The aim here is to find the share of N replaced by P at which BN (wurtzite) has a lattice parameter a of 2.93 Å, to within 0.03 Å. The runs were done with GFN1-xTB in tblite 0.8.0. Calculations are available only at the following settings: 0, 25, 50, 75 and 100 %.

Starting from 75 %, the first result is 3.08 Å.

That is too high, and one run alone does not show which way to move, so a second run was made at 100 %. It gives 3.22 Å.

A straight line through the last two runs reaches the target at about 48 %. The nearest available setting is 50 %, which gives 2.92 Å.

That is close enough to the target of 2.93 Å, and the search ends.